We wish to determine the biaxial strain in the (100) plane for which PbClF (P4/nmm) has a mean nearest-neighbour distance of 2.689 Å, allowing a tolerance of 0.002 Å. Each trial is a calculation with PBEsol, carried out in the unnamed code. The search is restricted to the settings at which runs can be performed, namely -3, -2, -1 and 0 %.

The calculation at 0 %, our starting point, gives 2.702 Å.

As the value found so far is too high and stretching a crystal usually moves its atoms apart, the search continues with -2 %. The result at this setting is 2.675 Å.

From a linear estimate based on the last two runs, the target should be reached at about -1.0 %. The run at -1 %, the nearest possible setting, gives 2.688 Å.

This agrees with the target within the tolerance, and the search concludes.

The following table gathers the runs just described, arranged in the order in which they were performed.

| strain (%) | mean nearest-neighbour distance (Å) |
|---|---|
| 0 | 2.702 |
| -2 | 2.675 |
| -1 | 2.688 |